## Tuning the volume per atom of ZrTi3O8 (Cm) by strain along [100] under uniaxial stress

At what strain along [100] under uniaxial stress would the volume per atom of ZrTi3O8 (Cm) reach 12.493 Å³, within 0.005 Å³? Calculations with PW91 in SIESTA 5.4.2 were used to find out. Only a fixed set of settings was available for the simulations: 0, +1, +2 and +3 %.

At 0 %, the starting point, the result was 12.428 Å³.

With the current value too low, the search drew on a basic fact: stretching a crystal usually gives it more volume. Following it, the next run was made at +2 % and gave 12.495 Å³.

With that, the target of 12.493 Å³ was met, and the search stopped.

Interpolating between the runs, exactly 12.493 Å³ would have been reached at about +1.94 %.